Finding the number of layers at which MoSe2 (P6_3/mmc) has the desired band gap

To find the number of layers at which MoSe2 (P6_3/mmc) has a band gap of 0.94 eV (within 0.02 eV), I ran PBE+D2 calculations in Quantum ESPRESSO 7.5. The crystal structures were relaxed with rVV10 beforehand, and these calculations use those geometries. Runs are restricted to the following settings: 1, 2, 3 and 4 layers.

At 3 layers, the first calculation gives 1.01 eV. The value is above the target. With a single point the direction is unknown, so I tried 1 layer next, which gives 1.39 eV. The direction was wrong. A run on the other side, at 4 layers, gives 0.95 eV. The value is acceptably close to 0.94 eV, so no further runs are needed.